For La2O3 (P6/mmm), the biaxial strain in the (0001) plane that gives a volume per atom of 22.10 Å³, within 0.07 Å³, is sought here with PBEsol in Quantum ESPRESSO. The accessible settings are limited to -2, -1, 0, +1 and +2 %, and no intermediate values can be run.

The search starts at 0 %, which gives 22.43 Å³. So far the result is too high, and stretching a crystal usually gives it more volume. This points to -2 % as the next setting, which yields 21.72 Å³.

The last two runs, joined by a straight line, put the target near -0.9 %. -1 % is the closest available setting and gives 22.07 Å³. This meets the target of 22.10 Å³ within the tolerance, and no further runs are needed after three runs.

All runs described above are listed below in the order in which they were made.

```
strain (%)  volume per atom (Å³)
0                          22.43
-2                         21.72
-1                         22.07
```